This search goes through 9 crystals that contain lithium for a minimum direct gap of 1.603 eV, within 0.080 eV. AM05 calculations in VASP 6.6.1 treat one candidate at a time. Before these calculations, each structure was relaxed with r2SCAN.

Candidates with their known mean atomic mass:

| candidate | structure | mean atomic mass (u) |
|---|---|---|
| LiNbO3 | R3c | 30 |
| LiBiTeO6 | Imma | 49 |
| LiScAg2Cl6 | Fm-3m | 48 |
| LiWBiO6 | Imma | 55 |
| LiPTeO6 | Imma | 29 |
| LiTaTeO6 | Imma | 46 |
| Sr2Li2SeSF2 | P4mm | 42 |
| Li3PO4 | Pnma | 14 |
| KLiNb2O6 | R3m | 33 |

In earlier results for crystals that contain lithium, mean atomic mass and minimum direct gap mostly move in opposite directions. A candidate with a higher mean atomic mass is therefore expected to have a smaller minimum direct gap. The search starts with KLiNb2O6, which gives 2.567 eV. That is too high, so the next candidate has a higher mean atomic mass: Sr2Li2SeSF2, at 42 u. It gives 3.280 eV. The result for Sr2Li2SeSF2 moved away from the target, against the rule of thumb. So the mean atomic mass is not all that counts. The search continues. Since the value is too high, LiWBiO6 is tried next for its higher mean atomic mass of 55 u. It gives 1.646 eV. A match. Search finished after three runs.